Which of 11 crystals that contain thallium had a mean nearest-neighbour distance of 2.99 Å, within 0.05 Å? To find out, we calculated the mean nearest-neighbour distance of one candidate at a time, using r2SCAN in GPAW 26.7.0. To guide the search, we used the mean atomic mass, which was already known for all candidates. The table below gives it.

| candidate | mean atomic mass (u) |
|---|---|
| Tl3SbBr6 (Fm-3m) | 121 |
| TlCdSbS (R3m) | 118 |
| CaTlBr3 (cubic perovskite) | 97 |
| TlCl (zinc blende) | 120 |
| Tl2SiF6 (Fm-3m) | 61 |
| TlBiTe2 (R-3m) | 167 |
| CaTl (CsCl type) | 122 |
| TlSbO3 (R-3) | 75 |
| TlSnF3 (cubic perovskite) | 76 |
| LuYTl6 (P4/mmm) | 186 |
| TlHgBr3 (cubic perovskite) | 129 |

Our choice was guided by earlier results for crystals that contain thallium. In those, a higher mean atomic mass had mostly come with a larger mean nearest-neighbour distance. The search started with Tl2SiF6. The calculation gave 2.00 Å. We were below the target. Following the rule of thumb, we tried TlHgBr3, whose mean atomic mass of 129 u is higher. The result was 3.00 Å. Its result fell within the tolerance of the target, and we ended the search after two runs.